### Finding a crystal with a given band gap among crystals that contain iodine

The question was which of 11 crystals that contain iodine came to a band gap of 3.965 eV, within 0.100 eV. Candidates were calculated one after the other with PBEsol in VASP.

Values of formation energy from earlier calculations, one per candidate:

```
candidate     structure  formation energy (eV/atom)
Na4IBr3           Pm-3m                      −1.592
NaICl2O2           Cmcm                      −0.862
TiZnI6              R-3                      −0.792
Ag10P2S8ICl3         Cm                      −0.277
InAg2IN2          I-4m2                       0.491
NaIO3             P2_13                      −1.055
La3CI5              P-1                      −1.500
K6ICl5             Cmmm                      −1.895
KNaI2              R-3m                      −1.510
CsSnIBrCl          Pmm2                      −1.288
BaIF             P4/nmm                      −2.996
```

Among crystals that contain iodine, a higher formation energy had mostly gone with a smaller band gap in earlier results. The search was steered by this.

1. The first crystal calculated was KNaI2, with a result of 3.683 eV.
2. The last result was below the target. Next was Na4IBr3, chosen for its lower formation energy of −1.592 eV/atom, and it gave 3.899 eV.

The value fell within the tolerance, so the search ended with this crystal.